**The formation energy across crystals of space group C2/m and the search for a chosen value**

The question addressed here is which of 12 crystals of space group C2/m has a formation energy of -2.042 eV/atom, within 0.080 eV/atom. The formation energy is calculated with PBEsol in Quantum ESPRESSO for one candidate at a time. The table below gives the mean nearest-neighbour distance of the candidates, taken from earlier calculations.

```
candidate,mean nearest-neighbour distance (Å)
ZrTi2VC4,2.13
RhRu2,2.62
LiCrO2,2.00
Na2LiRh3O6,2.11
Pb2TeS,2.98
KHgTe,3.04
V2NiO6,1.72
TaW6,2.72
AlGaCu2O4,1.87
SrCaNi4As4,2.50
PtRu2,2.61
Sc3In2N5,2.23
```

Earlier results for crystals of space group C2/m show that those with a larger mean nearest-neighbour distance mostly have a higher formation energy, and this trend guides the choice of candidates.

The first candidate is PtRu2, and its formation energy is calculated to be 0.013 eV/atom.

The result is too high, so a candidate with a smaller mean nearest-neighbour distance is needed, and AlGaCu2O4, at 1.87 Å, gives -1.743 eV/atom.

Drawing a straight line through the two most recent results places the target near a mean nearest-neighbour distance of 1.74 Å, so V2NiO6, the closest of those left at 1.72 Å, is calculated next and yields -1.995 eV/atom.

This crystal is therefore the one that was sought, and the search ends here.